## Finding the pressure at which MgAgSb (half-Heusler) reaches a target longitudinal speed of sound

Problem: for MgAgSb (half-Heusler), which pressure brings the longitudinal speed of sound to 3.727 km/s within 0.030 km/s? Each trial is a PET-OMAD-S calculation in UPET. Only the settings 0, 1.5, 3 and 6 GPa can be used for runs.

Run 1, at 3 GPa, gives 3.924 km/s. Too high. A single run does not tell the direction, so we try 1.5 GPa as well and get 3.786 km/s. The last step went the right way but not far enough, so the next run is at 0 GPa, further on. It gives 3.632 km/s. The search ends without a match: 0 GPa and 1.5 GPa are neighbouring settings whose results bracket 3.727 km/s, yet both miss the tolerance. Closest is 1.5 GPa (3.786 km/s). Linear interpolation places 3.727 km/s at about 0.9 GPa.